We seek a crystal among 13 films with (10-11) faces with a surface energy of 0.85 J/m², within 0.06 J/m². The surface energy is computed for one candidate at a time. The calculations use PET-OMat-S in UPET 0.3.1.

The mean nearest-neighbour distance of every candidate is known from earlier calculations. It is shown below.

| candidate | crystal structure | film | mean nearest-neighbour distance (Å) |
|---|---|---|---|
| K3P(10-11) | P6_3/mmc | 8.9 Å | 3.33 |
| TiCo6Ge6(10-11) | P6/mmm | 11.4 Å | 2.41 |
| Pt3Te4(10-11) | R-3m | 3.5 Å | 2.59 |
| PdIr(10-11) | R-3m | 9.5 Å | 2.68 |
| Sb3Te2(10-11) | R-3m | 10.9 Å | 2.98 |
| SrCd2As2(10-11) | P-3m1 | 10.2 Å | 2.80 |
| BaMg2Sb2(10-11) | P-3m1 | 11.2 Å | 2.95 |
| Li3In2(10-11) | R-3m | 7.8 Å | 2.88 |
| GeSb2Te4(10-11) | R-3m | 11.0 Å | 2.85 |
| Sn4As3(10-11) | R-3m | 3.6 Å | 2.69 |
| AlAg(10-11) | R-3m | 7.7 Å | 2.70 |
| VCo6Ge6(10-11) | P6/mmm | 3.7 Å | 2.31 |
| Ta6V7(10-11) | R-3m | 8.5 Å | 2.58 |

Among films with (10-11) faces, a larger mean nearest-neighbour distance mostly goes with a lower surface energy. Earlier results show this. We use it to pick the next candidate.

The first calculation is for GeSb2Te4(10-11). It yields 0.19 J/m². The value is too low. We choose Ta6V7(10-11), whose mean nearest-neighbour distance is smaller, at 2.58 Å. It returns 2.55 J/m². The last two results define a straight line. It reaches the target at a mean nearest-neighbour distance of roughly 2.77 Å. The nearest candidate left is SrCd2As2(10-11), at 2.80 Å, which gives 0.35 J/m². The linear estimate from the last two results is a mean nearest-neighbour distance of about 2.75 Å. The closest remaining candidate is AlAg(10-11), with 2.70 Å. Its result is 0.84 J/m². This crystal meets the target of 0.85 J/m². The search stops here.